Biaxial strain in the (001) plane required for a target volume per atom in TaTe4 (P4/mcc)

At which biaxial strain in the (001) plane does the volume per atom of TaTe4 (P4/mcc) come to 29.179 Å³, within 0.100 Å³? Calculations with PET-MAD-S 1.6 in UPET 0.3.1 are used to answer this. Results can be obtained for -3.6, -2.4, -1.2 and 0 %, and for no setting in between or beyond.

The initial run is at −3.6 %. It gives 28.173 Å³.

So far the result is too low. It is known that stretching a crystal usually gives it more volume. This points to −1.2 % as the next setting, and it gives 29.578 Å³.

The linear estimate from the last two runs is about −1.9 %. The closest setting that can be run is −2.4 %, and it gives 28.873 Å³.

The target of 29.179 Å³ lies between the results for the neighbouring settings −2.4 % and −1.2 %. Neither result is within the tolerance, so the search ends without a match. The closest is −2.4 % at 28.873 Å³, and linear interpolation places the target near −1.9 %.

The following table gives every run described above, in chronological order.

```
strain (%)  volume per atom (Å³)
−3.6                      28.173
−1.2                      29.578
−2.4                      28.873
```